We search 10 crystals that contain lead for a band gap of 2.673 eV within 0.100 eV. The band gap of each candidate is calculated separately with PBEsol in VASP 6.6.1.

The mean nearest-neighbour distance of each candidate is known from earlier calculations. The values are listed below.

| candidate | mean nearest-neighbour distance (Å) |
|---|---|
| Mg5Pb (R32) | 3.185 |
| VMnPb2O6 (Pmm2) | 1.975 |
| MgPb2TeSe2 (P-3m1) | 2.960 |
| GePb (P3m1) | 2.802 |
| GeSnPb6 (Amm2) | 3.084 |
| CdPbSe2O6 (Pm) | 1.878 |
| Ru2Pb3 (P-4c2) | 2.664 |
| V2Pb3O8 (C2) | 1.879 |
| CaSn2PbO6 (P4mm) | 2.120 |
| ZnPb2N2 (I4/mmm) | 2.015 |

For crystals that contain lead, earlier results link the mean nearest-neighbour distance to the band gap. Those with a larger mean nearest-neighbour distance mostly have a smaller band gap. The search makes use of this trend.

Candidate 1 is Ru2Pb3. Its band gap is 0.179 eV. Too low a result calls for a smaller mean nearest-neighbour distance. The candidate CdPbSe2O6, at 1.878 Å, gives 2.841 eV. A linear estimate from the last two results places the target near a mean nearest-neighbour distance of 1.928 Å. The closest remaining candidate is VMnPb2O6, at 1.975 Å, which gives 0.000 eV. A linear estimate gives a mean nearest-neighbour distance of about 1.884 Å. Among the remaining candidates, V2Pb3O8 comes closest at 1.879 Å. It gives 2.713 eV. This crystal is the one that was sought. Its value matches the target of 2.673 eV within the tolerance.